I look for a band gap of 1.778 eV, within 0.200 eV, among 8 crystals of space group I-4. The calculations are done with PBE0 in the unnamed plane-wave code, one crystal at a time. For the structures I relied on a prior relaxation with PBEsol, a separate method from the one behind these numbers. I already know the mean atomic mass of all candidates. Here it is:

| candidate | mean atomic mass (u) |
|---|---|
| VAlSe4 | 65.63 |
| ScSbO4 | 38.45 |
| ScPO4 | 23.32 |
| ZrHf2SiO8 | 50.36 |
| ScAsO4 | 30.65 |
| HfTiGe2O8 | 41.63 |
| Zr2HfTiO8 | 44.73 |
| GaInCu2Se4 | 78.44 |

Among crystals of space group I-4, a higher mean atomic mass has mostly gone with a smaller band gap in earlier results, so I let that steer the search.

For ScPO4, the first candidate, I find 7.488 eV. Since the value lies above the target, I choose a crystal with a higher mean atomic mass. This is GaInCu2Se4 (78.44 u), which gives 1.694 eV. That is within the tolerance, so this is the crystal I was looking for.